## Finding the strain along [1-100] under uniaxial stress at which HfSe2 (CdI2 type) reaches a given mean nearest-neighbour distance

At which strain along [1-100] under uniaxial stress does HfSe2 (CdI2 type) have a mean nearest-neighbour distance of 2.6523 Å, within 0.0007 Å? The calculations below, done with vdW-DF3-opt1 in Quantum ESPRESSO 7.5, answer this. The available settings for runs are -1.6, -0.8, 0, +0.8 and +1.6 %, and no others.

Starting at 0 % gives 2.6590 Å. The value so far is too high. Since stretching a crystal usually moves its atoms apart, the next run was -0.8 %, which gave 2.6524 Å. This meets the target of 2.6523 Å within the tolerance, and the search stops after two runs.